# Control of the density of SiC (wurtzite) by biaxial strain in the (0001) plane

This search seeks the biaxial strain in the (0001) plane at which the density of SiC (wurtzite) equals 3.436 g/cm³ within 0.006 g/cm³, computed with Tersoff in LAMMPS. Calculations are available only at -1, -0.5, 0, +0.5 and +1 %.

The first run, at 0 %, gives 3.398 g/cm³. The current value is too low, and stretching a crystal usually lowers its density. The search therefore moves to -1 %, with 3.454 g/cm³. Linear estimation puts the target at about -0.68 %. The nearest setting available is -0.5 %, giving 3.426 g/cm³. Between the adjacent settings -1 % and -0.5 %, the result crosses the target of 3.436 g/cm³ without either falling within tolerance. -0.5 % is closest, with 3.426 g/cm³. Linear interpolation gives about -0.68 %.

Below, each run is listed in the order in which it was made.

\begin{tabular}{lr}
\hline
strain (\%) & density (g/cm³) \\
\hline
0 & 3.398 \\
-1 & 3.454 \\
-0.5 & 3.426 \\
\hline
\end{tabular}